The task was to find which of 12 sheets that contain molybdenum has a minimum direct gap of 1.92 eV, within 0.03 eV. The minimum direct gap was calculated for one candidate at a time with PBE+D3(BJ) in VASP 6.6.1.

From earlier calculations, the mean nearest-neighbour distance was available for every candidate:

```
candidate                     form  mean nearest-neighbour distance (Å)
V2MoSiO10             single layer                                1.674
MoS2           parallel, S over Mo                                2.400
MoPBr                 single layer                                2.509
Mo3Te2Se3S                2 layers                                2.525
WMoTe4                single layer                                2.741
W3MoS8                single layer                                2.408
WMo2Se4S2                 2 layers                                2.471
MoSeS       turned 180°, S over Mo                                2.446
WMo2Se3S3             single layer                                2.445
W3MoTeS7              single layer                                2.429
WMoSe3S               single layer                                2.470
W2Mo2Se3S5            single layer                                2.434
```

The choice was guided by earlier results for sheets that contain molybdenum, among which a larger mean nearest-neighbour distance mostly went with a smaller minimum direct gap.

1. Run one was done for MoSeS and gave 1.07 eV.
2. To bring the value up, a smaller mean nearest-neighbour distance was needed. V2MoSiO10, at 1.674 Å, was calculated and returned 1.94 eV.

This crystal matched the requirement, and the search ended after two runs.